We want the share of As replaced by P at which HfNi4As2 (P4_2/mnm) has a density of 9.52 g/cm³, with a tolerance of 0.04 g/cm³. Each run is a PET-OMat-S calculation in UPET 0.3.1. Runs can be done at 0, 25, 50, 75 and 100 %, and at no other setting.

At 25 %, the first run gives 9.87 g/cm³. The result is too high, and one point does not give a direction. A second run at 0 % gives 10.06 g/cm³. The linear estimate from the last two runs is about 71 %. At 75 %, the nearest available setting, the result is 9.49 g/cm³. This result is within the tolerance, and the search ends after three runs.